This entry seeks a crystal with a bulk modulus of 171.0 GPa, within 9.0 GPa, among 10 crystals of two elements. Each candidate is calculated in turn with RPBE, using VASP.

The table below lists the formation energy for each candidate, taken from earlier calculations.

<table>
<tr><th>candidate</th><th>structure</th><th>formation energy (eV/atom)</th></tr>
<tr><td>AlCo</td><td>CsCl type</td><td>−0.577</td></tr>
<tr><td>GaP</td><td>zinc blende</td><td>−0.414</td></tr>
<tr><td>ZrN</td><td>rock salt</td><td>−1.577</td></tr>
<tr><td>CoSi2</td><td>fluorite</td><td>−0.422</td></tr>
<tr><td>PbTe</td><td>rock salt</td><td>−0.432</td></tr>
<tr><td>GeTe</td><td>rock salt</td><td>−0.051</td></tr>
<tr><td>NbN</td><td>rock salt</td><td>−0.818</td></tr>
<tr><td>HfN</td><td>rock salt</td><td>−1.558</td></tr>
<tr><td>SiC</td><td>zinc blende</td><td>−0.272</td></tr>
<tr><td>ScN</td><td>rock salt</td><td>−1.736</td></tr>
</table>

Earlier results for crystals of two elements show that those with a higher formation energy mostly have a lower bulk modulus. This guides the choice of candidate. ZrN is taken first. Its bulk modulus is 238.5 GPa. The value lies above the target, so NbN, whose formation energy of −0.818 eV/atom is higher, is calculated next, giving 295.6 GPa. With NbN, the search moves away from the target despite the rule of thumb, indicating that more than the formation energy matters. With the result above the target, GeTe follows, having a formation energy of −0.051 eV/atom, which is higher. Its result is 44.5 GPa. From the last two results, a linear estimate suggests a formation energy of about −0.437 eV/atom. The remaining candidate nearest to this is PbTe (−0.432 eV/atom), giving 34.9 GPa. PbTe does not follow the expected tendency: its result moves away from the target, so factors other than the formation energy play a part. With the result below the target, AlCo follows, having a formation energy of −0.577 eV/atom, which is lower. Its result is 169.3 GPa. This crystal meets the target within the tolerance and is the one sought, found after five runs.